I searched for the pressure at which the density of Al4TeSeS2 (P3m1) is 3.32 g/cm³, give or take 0.02 g/cm³, using rVV10 in VASP. Runs are possible at 0, 1.5, 3 and 6 GPa and at no setting in between.

The run at 6 GPa came first, with 3.51 g/cm³.

With the current value too high, and given that pressure raises the density, the sensible next step was 3 GPa. It produced 3.33 g/cm³.

This lands close enough to the target of 3.32 g/cm³, and the search ended after two runs.